The search covers 15 crystals that contain titanium, looking for a Young's modulus of 399.4 GPa give or take 10.0 GPa. Each candidate is calculated in turn, with PET-OMAD-S in UPET. The table lists the formation energy for each candidate, taken from earlier calculations.

```
candidate	structure	formation energy (eV/atom)
TiAl4Cu	I4/mmm	-0.0010
TiMo4	Fmmm	-0.0480
HfTiMoN3	P3m1	-1.3749
SrTiSi2	Pmc2_1	-0.3727
Ti3GaC2	P6_3/mmc	-0.8914
ZrHf3Ti2C3N3	P31m	-1.2838
Ti2TaNbMo2Si12	C2	-0.6180
LuTi3N4	Pm-3m	-1.7795
HfTiN2	Pmmn	-1.9313
Ti2SiC	Imm2	-0.5654
Hf2TiC3	I4/mmm	-0.9362
ZrHfTi2Si4	Pmmm	-0.5730
Hf2TiNb2N5	I4mm	-1.6445
ScTi6Ta	P-6m2	0.0586
Ti3SiGe2	P6_3/mmc	-0.4880
```

Earlier results suggest a rule for crystals that contain titanium. Those with a higher formation energy mostly show a lower Young's modulus, and the next candidate is picked accordingly.

Starting with TiMo4, the result is 195.7 GPa. Too low. The next candidate should have a lower formation energy, so ZrHf3Ti2C3N3 (-1.2838 eV/atom) is tried. It gives 340.7 GPa. Linear estimate from the last two results: a formation energy of about -1.7841 eV/atom. The closest remaining candidate is LuTi3N4, at -1.7795 eV/atom. It gives 393.4 GPa. This crystal is the one sought. The search is complete after three runs.